# On the choice of strain along [001] under uniaxial stress that gives TaNb5N6 (Imm2) a desired volume per atom

This section follows a search for the strain along [001] under uniaxial stress that gives TaNb5N6 (Imm2) a volume per atom of 10.65 Å³, within 0.01 Å³, the volume per atom being calculated with PBEsol in VASP 6.6.1. The calculations, however, can be carried out only at the settings -3, -2, -1 and 0 %, and the answer must therefore be sought among these values.

Starting at -3 %, one obtains 10.47 Å³.
It is known that stretching a crystal usually gives it more volume. With the current value too low, this fixes the side on which the search must continue, and the run with -2 % returned 10.53 Å³.
Taking the last two results as lying on a straight line gives an estimate of about 0.0 % for the target. The closest setting available is 0 %, where the calculation gives 10.65 Å³.
With this value inside the tolerance, the search comes to an end.